At what biaxial strain in the (100) plane does the in-plane stress of CeCu2SiGe (I4mm) reach 3.333 GPa, to within 0.300 GPa? In this example we answer that question with PET-OMat-S calculations in UPET. Each calculation has to use one of the settings listed here: -1.6, -0.8, +0.8 and +1.6 %.

Starting at +0.8 %, we obtain 1.630 GPa.

At the moment the value is too low. It helps to recall that more stretching needs more tensile stress. Following this, we choose +1.6 %, and the result is 3.130 GPa. This is within the tolerance, so the search ends here.